### Looking for a target minimum direct gap among crystals that contain magnesium

So we have 16 crystals that contain magnesium to pick from. Target minimum direct gap: 4.12 eV, tolerance 0.20 eV. Calculations are HSE06@PBE in GPAW, one crystal at a time. Before these runs, the structures had already been relaxed, using PBE.

For each candidate we already know the mean atomic mass. Here it is:

| candidate | structure | mean atomic mass (u) |
|---|---|---|
| SrMgCl4 | P4/mmm | 42.3 |
| BaMg2P2 | P-3m1 | 49.6 |
| MgZn3S4 | P3m1 | 43.6 |
| CaMgAsI | Pmm2 | 66.6 |
| Mg2ZnO3 | P-6m2 | 27.0 |
| K2MgPbO4 | F-43m | 46.7 |
| Mg3Cd3Se2S4 | P3m1 | 58.0 |
| Sr2MgB2O6 | C2/m | 28.8 |
| Mg3CdSe4 | P-43m | 62.7 |
| Mg3HgS4 | P3m1 | 50.2 |
| Ba2MgF6 | P-3m1 | 45.9 |
| MgNb2O6 | Cmmm | 34.0 |
| Mg3P2 | Ia-3 | 27.0 |
| Mg2SnS4 | Pnma | 42.2 |
| SrMg2As2 | P-3m1 | 57.2 |
| Mg3Zn5O8 | Pm | 33.0 |

In crystals that contain magnesium, earlier results link the two the other way round. A higher mean atomic mass mostly means a smaller minimum direct gap. We let that steer the choice.

1. We start with SrMg2As2. Its minimum direct gap comes out at 2.19 eV.
2. Below target. Next is Mg2SnS4, whose mean atomic mass is lower, at 42.2 u. We get 3.10 eV.
3. That's below the target. We go for a lower mean atomic mass: Mg3Zn5O8, with 33.0 u. Result: 3.23 eV.
4. The value is too low, so we move to a lower mean atomic mass. We take Mg2ZnO3 (27.0 u) and get 4.01 eV.

That is close enough to 4.12 eV. We are done after four runs.